# Bulk modulus of crystals of space group R-3: screening for a target value

A crystal with a bulk modulus of 67.55 GPa (tolerance 4.00 GPa) is sought among 10 crystals of space group R-3. Each candidate is calculated in turn, using CHGNet 0.3.0 in the chgnet package. Values of mean nearest-neighbour distance for the candidates are known from earlier calculations and are given in the following table.

```
candidate	mean nearest-neighbour distance (Å)
KSbO3	2.1423
Y2ZnNiO6	1.9733
In6MoO12	2.0511
Mn3SeO6	1.9413
Na2TaOsO6	2.0568
Li2TaNbO6	2.0079
Na2VOsO6	2.0034
Si	2.3391
HfNiO3	2.0467
Mn3SO6	1.8568
```

For crystals of space group R-3, a larger mean nearest-neighbour distance has mostly been found together with a lower bulk modulus in earlier results. The next candidate was selected on this basis.

1. Starting with In6MoO12, a bulk modulus of 133.49 GPa is obtained.
2. Above target, hence a candidate with a larger mean nearest-neighbour distance: KSbO3 (mean nearest-neighbour distance 2.1423 Å) gives 69.54 GPa.

This result meets the target of 67.55 GPa, so the crystal sought has been found, after two runs.